**Reaching a chosen maximum zone-centre vibration frequency in Ge (diamond) by adjusting share of Ge replaced by C**

For Ge (diamond), we search for the share of Ge replaced by C that yields a maximum zone-centre vibration frequency of 284.5 cm⁻¹, allowing a deviation of 50.0 cm⁻¹. Each trial is a calculation with PET-OMAD-S in UPET. The calculations, however, can only be carried out at 0, 37.5, 50, 87.5 and 100 %, and at no other settings.

A first calculation at 100 % returns 1272.5 cm⁻¹. An extreme setting was used for the first run, and the value it produced is too high. This leaves settings on one side only, and the natural next step is 87.5 %. That run gives 1220.2 cm⁻¹. That step was in the right direction but too small, and a run further along at 50 % yields 743.5 cm⁻¹. A straight line through the last two runs reaches the target at about 14 %. The nearest available setting is 0 %, and there the result is 283.9 cm⁻¹. The result is close enough to the target value of 284.5 cm⁻¹ to fall within the tolerance, and the search is complete after four runs.